To find the biaxial strain in the (001) plane at which Al2GeSe (I-42d) attains a minimum direct gap of 1.092 eV, within 0.010 eV, we performed a series of LDA calculations with CP2K. Since runs are possible only at 0, +1, +2 and +3 %, the answer is restricted to these values.

We began at +1 %, where the calculation yields 1.273 eV.

As this exceeds the target and the direction of the dependence was not yet known, we made a second run at +2 % and obtained 1.182 eV.

A straight line through the last two results reaches the target at about +3.0 %. The nearest available setting is +3 %, which gives 1.097 eV.

The result is thus within the tolerance, and the search concluded after three runs in total.